The aim here is to find which of 12 films with (100) faces that contain molybdenum has a density of states near the Fermi level of 0.973 states/eV per atom within 0.040 states/eV per atom, calculating the density of states near the Fermi level with PBE in VASP 6.6.1 for one candidate at a time. The following table gathers the mean nearest-neighbour distance of the candidates, taken from earlier calculations.

\begin{tabular}{lrrr}
\hline
candidate & crystal structure & film & mean nearest-neighbour distance (Å) \\
\hline
WMoSi4(100) & C2/m & 3.9 Å & 2.51 \\
Ta2WMo3(100) & – & 10 Å, W at the surface & 2.67 \\
WMo6(100) & C2/m & 9.0 Å & 2.58 \\
PtMo(100) & Pmma & 6.8 Å & 2.71 \\
NbMo2(100) & Fmmm & 6.4 Å & 2.61 \\
W2MoSi6(100) & Fmmm & 9.1 Å & 2.54 \\
Ni3Mo(100) & Pmmn & 8.5 Å & 2.48 \\
Nb3Mo4(100) & C2/m & 10.1 Å & 2.68 \\
Co2MoB4(100) & Immm & 4.5 Å & 1.91 \\
WMoN2(100) & Pnnm & 9.9 Å & 2.12 \\
CoNiMoSi6(100) & I4mm & 7.3 Å & 2.34 \\
Ni2WMo2(100) & C2/m & 7.9 Å & 2.56 \\
\hline
\end{tabular}

Since earlier results for films with (100) faces that contain molybdenum mostly pair a larger mean nearest-neighbour distance with a higher density of states near the Fermi level, candidates were chosen with this in mind.

1. The search begins with WMoN2(100), which gives a density of states near the Fermi level of 0.455 states/eV per atom.
2. The value is too low, which points to a crystal with a larger mean nearest-neighbour distance, and Ni3Mo(100), whose mean nearest-neighbour distance is 2.48 Å, yields 0.955 states/eV per atom.

This crystal meets the target within the tolerance and ends the search.